A crystal with the target defect formation energy among hafnium vacancies

This section describes how I searched 10 hafnium vacancies for a defect formation energy of 7.65 eV (within 0.60 eV), computing the defect formation energy for each candidate in turn with PBEsol in GPAW 26.7.0. From earlier calculations, I have the following values of outward shift of the neighbours for the candidates.

```
candidate  crystal structure                                      defect  mean outward shift of neighbours (Å)
HfSi                    Pnma                Hf vacancy, cell of 31 atoms                                 -0.08
HfS2                       –         Hf vacancy, sheet, cell of 35 atoms                                 -0.08
HfGe2N4                  R3m  Hf vacancy (6-fold site), cell of 27 atoms                                  0.03
YHfFe4                 F-43m                Hf vacancy, cell of 23 atoms                                  0.00
HfTaTe2S2                  –         Hf vacancy, sheet, cell of 35 atoms                                 -0.11
HfSe2                      –         Hf vacancy, sheet, cell of 35 atoms                                 -0.01
Sr2HfTiO6               I4/m                Hf vacancy, cell of 39 atoms                                  0.05
ZrHfTiN3                P3m1                Hf vacancy, cell of 23 atoms                                  0.08
SrHfB2C2               P-3m1                Hf vacancy, cell of 23 atoms                                 -0.05
ZrHf2TiO8              P-42m                Hf vacancy, cell of 23 atoms                                  0.24
```

Among hafnium vacancies, a larger outward shift of the neighbours has mostly gone with a higher defect formation energy in earlier results, and I chose candidates accordingly.

For the first candidate, the Hf vacancy in SrHfB2C2, the calculation gives 1.82 eV. To raise the result, I turned to the Hf vacancy in Sr2HfTiO6, which has a larger outward shift of the neighbours of 0.05 Å. Its result is 16.23 eV. The last two results, joined by a straight line, point to an outward shift of the neighbours of about -0.01 Å. Among those left, the Hf vacancy in HfSe2 is closest, at -0.01 Å. It yields 7.26 eV. With this result, the crystal meets the target value 7.65 eV, and no further candidates were needed.